The question is which of 9 crystals of three elements has an effective electron mass of 0.898 mₑ, within 0.030 mₑ. The effective electron mass is calculated with GLLB-SC in GPAW, one candidate after the other. Structure relaxation was done with PBE prior to the calculations listed here. Earlier calculations provide the band gap for all candidates, as listed here.

| candidate | structure | band gap (eV) |
|---|---|---|
| KBrO3 | R3m | 6.11 |
| ZrHfSe4 | P-4m2 | 1.04 |
| CaPbTe2 | P4/mmm | 1.81 |
| HfSi5N8 | Pm | 4.97 |
| Li2CO3 | C2/c | 8.60 |
| SrZn2N2 | P-3m1 | 1.39 |
| AlGa2N3 | P3m1 | 3.59 |
| SrMg2N2 | P-3m1 | 3.71 |
| Hf3Si3N8 | Pm | 4.01 |

Earlier results for crystals of three elements show that those with a larger band gap mostly have a larger effective electron mass. This guides the choice.

First we calculate SrZn2N2. The effective electron mass is 0.136 mₑ. This falls short. The next candidate, SrMg2N2, has a larger band gap of 3.71 eV. Its result is 0.251 mₑ. The result is below the target. Next is HfSi5N8, whose band gap is larger, at 4.97 eV. It gives 0.920 mₑ. This is the one that was looked for. The search stops after three runs.